The task is to find the biaxial strain in the (001) plane at which Hf2Au (I4/mmm) has a Fermi velocity of 4.5 ×10⁵ m/s, within 0.1 ×10⁵ m/s. The runs use WC in GPAW. Runs can be done only at 0, +1.5, +3 and +4.5 %.

The first run, at 0 %, gives 4.9 ×10⁵ m/s. Result of the first run: too high, at an extreme setting. That leaves the settings on one side only. Next: +1.5 %, which gives 4.5 ×10⁵ m/s. Here the result meets the target of 4.5 ×10⁵ m/s within the tolerance, and the search is finished.